This search asks which pressure gives Pd2Ge (P6_3/mmc) a lattice parameter a of 4.266 Å, within 0.003 Å. The calculations are done with PBEsol in VASP 6.6.1. Runs can be done at 0, 2.5, 5, 7.5 and 10 GPa, but not at any setting in between or beyond.

The search begins at 10 GPa, with a result of 4.216 Å. Physics helps here: pressure usually shortens the lattice parameters. As the current value is too low, we move to 5 GPa. The result is 4.242 Å.

Drawing a straight line through the last two points puts the target near 0.4 GPa, so we run at 0 GPa, the closest setting available, and get 4.268 Å. That meets the target of 4.266 Å. The search is complete after three runs.